Tuning the density of states near the Fermi level of Al (fcc) by share of Al replaced by Ti

This search looks for the share of Al replaced by Ti that gives Al (fcc) a density of states near the Fermi level of 0.538 states/eV per atom, with a tolerance of 0.050 states/eV per atom. All runs use PBE in VASP. The available settings are limited to 0, 25, 50, 75 and 100 %.

The run at 75 % comes first and gives 1.178 states/eV per atom. Too high, but the direction is not yet known, so the next run is at 50 %. It gives 0.893 states/eV per atom.

A straight line through the last two runs reaches the target at about 19 %. The nearest available setting, 25 %, gives 0.546 states/eV per atom. This is within the tolerance. The search ends after three runs.